To determine the biaxial strain in the (001) plane at which ScNi2 (cubic Laves) attains a density of 6.789 g/cm³, within 0.006 g/cm³, a series of PBEsol calculations was carried out in VASP 6.6.1. Calculations are available only at -1, -0.5, 0, +0.5 and +1 %, so the search is confined to these settings.

The value obtained at -1 %, the starting point, is 6.882 g/cm³. Because stretching a crystal usually lowers its density, a result that is too high points to the side of the range where -0.5 % lies, and the run at that setting gave 6.851 g/cm³.

A straight line through the last two results reaches the target at about +0.50 %. The nearest available setting is +0.5 %, which gives 6.790 g/cm³. This is close enough to the target of 6.789 g/cm³, and the search ended after three runs.